# Finding the biaxial strain in the (001) plane at which NbC (rock salt) reaches a chosen mean nearest-neighbour distance

This part asks at which biaxial strain in the (001) plane the mean nearest-neighbour distance of NbC (rock salt) comes to 2.1719 Å, with a tolerance of 0.0030 Å. To answer this, calculations were run with PBEsol in CP2K 2026.2. Only a fixed set of settings is available for the runs, namely -2.4, -1.6, -0.8 and 0 %.

The search starts at -0.8 %, where the result is 2.2074 Å. Because stretching a crystal usually moves its atoms apart, and the value at this point is too high, it makes sense to move to -2.4 %. This run gave 2.1718 Å. Since this lies within the tolerance, no further runs are needed.